## Matching a required maximum zone-centre phonon frequency without LO shift within crystals that contain gallium

Among 11 crystals that contain gallium, a crystal with a maximum zone-centre phonon frequency without LO shift of 355.3 cm⁻¹ (tolerance 4.0 cm⁻¹) is sought. Candidates are calculated one after the other with PBE+D3(BJ) using VASP. In the following table, the bulk modulus known from earlier calculations is shown for each candidate.

```
candidate,structure,bulk modulus (GPa)
GaInTeSe,P-3m1,27.5
GaCuI4,C2/m,21.5
GaInS2,P-6m2,31.7
GaP,zinc blende,83.2
GaN,zinc blende,178.8
GaSe,P6_3mc,32.0
GaS,R-3m,35.1
Ga3InTe4,P3m1,25.9
GaIn3Se4,Pm,28.0
GaAs,zinc blende,67.5
Ga2TeSe,P3m1,29.2
```

The choice is guided by earlier results for crystals that contain gallium, in which the maximum zone-centre phonon frequency without LO shift is mostly higher where the bulk modulus is higher.

The first candidate is GaSe, and its maximum zone-centre phonon frequency without LO shift comes out as 304.5 cm⁻¹. As the value lies below the target, GaAs is selected, having a higher bulk modulus of 67.5 GPa. It gives 263.5 cm⁻¹. For GaAs, the rule of thumb fails, as the result departs from the target. Other factors besides the bulk modulus must play a part, and the search proceeds. Since the result is too low, a higher bulk modulus is required. The candidate GaP (83.2 GPa) gives 357.1 cm⁻¹. This is the crystal that was sought, and the search ends after three runs.